Which of 9 crystals of space group P3m1 has a density of states near the Fermi level of 0.07 states/eV per atom, within 0.01 states/eV per atom? The density of states near the Fermi level is calculated for one candidate at a time, with PBE in Quantum ESPRESSO.

The following table lists the candidates together with their volume per atom, taken from earlier calculations.

| candidate | volume per atom (Å³) |
|---|---|
| AlB2P2N | 11.9 |
| NiPdSi | 13.5 |
| Ge7Pb | 26.1 |
| Ga3InAsN3 | 15.5 |
| TaNbN | 13.7 |
| Cd2TeO | 25.2 |
| WMoCO | 12.3 |
| Ga3InSb3As | 30.0 |
| HfNbWC3 | 11.4 |

Among crystals of space group P3m1, a larger volume per atom has mostly been found together with a lower density of states near the Fermi level in earlier results, and the selection was guided accordingly. The first candidate is Ge7Pb, and its density of states near the Fermi level comes out as 0.15 states/eV per atom. A crystal with a larger volume per atom is required, as the last value is too high. Ga3InSb3As, whose volume per atom is 30.0 Å³, yields 0.07 states/eV per atom. The target 0.07 states/eV per atom is thereby met, so this crystal was taken as the one looked for.